The aim is to identify which of 12 films that contain silicon has a work function of 3.624 eV within 0.040 eV. Candidates are calculated one after another with PBE in the unnamed code. The mean nearest-neighbour distance of each candidate, known from earlier calculations, is listed below.

```
candidate          crystal structure                     film  mean nearest-neighbour distance (Å)
TiVSi2Ge2(110)                  F222                    4.2 Å                                2.529
TiSi(010)                       Pnma                    3.6 Å                                2.489
NiPtSiGe(010)                 Pmc2_1                   17.9 Å                                2.376
Y2AlSi2(100)                    Immm                   12.2 Å                                2.679
SiGe2Pb3C6(10-10)               P31m                   15.6 Å                                2.009
Pd4Pt2Si2Ge(110)                Amm2                    6.9 Å                                2.392
Ru2SiGe(100)                       –  10 Å, Ge at the surface                                2.451
TiSi2(010)                      Immm                   15.4 Å                                2.629
NiRuSiSn(100)                 Pmn2_1                    3.7 Å                                2.374
CaZrSi2(010)                       –   8 Å, Ca at the surface                                2.640
Ta6SiC5(100)                    C2/m                    4.9 Å                                2.178
Co2Si(100)                      Pnma                    4.9 Å                                2.297
```

For films that contain silicon, it is known from earlier results that a larger mean nearest-neighbour distance is mostly accompanied by a smaller work function. This trend is used to select the next candidate.

1. The search starts with Co2Si(100), which gives 4.604 eV.
2. This result is above the target, so a crystal with a larger mean nearest-neighbour distance is taken next: Y2AlSi2(100), whose mean nearest-neighbour distance is 2.679 Å. It gives 3.575 eV.
3. From the last two results, a linear estimate points to a mean nearest-neighbour distance of roughly 2.661 Å. Among those left, CaZrSi2(010) is closest with 2.640 Å. It returns 3.617 eV.

This crystal is therefore accepted as the one looked for, and the search is concluded.